For SiC (R3m), we look for the biaxial strain in the (0001) plane at which the density equals 3.390 g/cm³ to within 0.020 g/cm³. Each run uses PBEsol in VASP. The setting can take the values -3, -1.5, 0, +1.5 and +3 %, and runs at intermediate settings are not possible.

At 0 %, the first result is 3.216 g/cm³. Setting -3 % is tried next and gives 3.395 g/cm³. The choice follows from the last result being too low, since stretching a crystal usually lowers its density. The result is close enough to 3.390 g/cm³, and no further runs are needed.